We seek the biaxial strain in the (010) plane at which the density of WMo3S8 (Pmm2) comes to 5.74 g/cm³, within 0.02 g/cm³. Each run is a calculation with MACE-MPA-0+D3(BJ) in MACE. Runs are possible at -2, -1, 0, +1 and +2 % and at no other setting.

A first calculation at 0 % gives 5.64 g/cm³. The value so far is too low. It is known that stretching a crystal usually lowers its density. The next setting is therefore -2 %, on the side this points to. It gives 5.82 g/cm³. The last two runs define a straight line. It meets the target at roughly -1.1 %, so the next run is at -1 %. The value is 5.73 g/cm³. This meets the target of 5.74 g/cm³ within the tolerance. The search stops after three runs.